Calculations with r2SCAN+D3(BJ), performed in VASP, are used to determine the pressure at which SiBr4 (P2_1/c) attains a volume per atom of 29.36 Å³, within 0.20 Å³. No settings other than 0, 0.5, 1 and 1.5 GPa are accessible to calculation.

The search begins at 0 GPa, where the result is 33.40 Å³. At this stage the result was too high. It is known that pressure lowers the volume per atom. Accordingly, the search moved to 1 GPa, where the calculated value was 30.31 Å³.

Drawing a straight line through the two latest results gives about 1.31 GPa for the target. The run is made at 1.5 GPa, the nearest available setting, and yields 29.37 Å³. As this is within the tolerance of the target value, no further runs were made. The search required three runs.